### Looking among indium-doped crystals for a given substitution energy

Target: a substitution energy of 2.45 eV (tolerance 0.06 eV) among 8 indium-doped crystals. I run PET-OMat-S in UPET 0.3.1 on one candidate after another.

The change in volume per atom of every candidate is known from earlier calculations. I list them here.

| candidate | crystal structure | defect | change in volume (%) |
|---|---|---|---|
| SnSiO4 | P-42_1m | In-doped, cell of 24 atoms | 0.9 |
| NbCrMo2N4 | P-6m2 | In-doped, cell of 32 atoms | 4.9 |
| Ge5Sn | P3m1 | In-doped, cell of 24 atoms | -0.3 |
| Al5NiCu | R3m | In-doped, cell of 28 atoms | 2.9 |
| WSi2 | P6_222 | In-doped, cell of 27 atoms | 2.5 |
| Ge2SiN4 | R3m | In-doped, cell of 28 atoms | 4.1 |
| Na2ZnGeO4 | C2/m | In-doped, cell of 32 atoms | 3.6 |
| Mg2SnO4 | Imma | In-doped, cell of 28 atoms | 1.0 |

In earlier results for indium-doped crystals, changes in volume per atom and substitution energies mostly rise together, a larger change in volume per atom with a higher substitution energy. That guides which candidate I try. Run 1 is In-doped SnSiO4, giving 1.74 eV. Too low. I switch to a larger change in volume per atom, choosing In-doped WSi2 at 2.5 %: 2.11 eV. Taking the last two results as a straight line, the target lies at a change in volume per atom near 4.0 %, so I calculate In-doped Ge2SiN4 (4.1 %) next: 2.45 eV. That is the one. I stop here.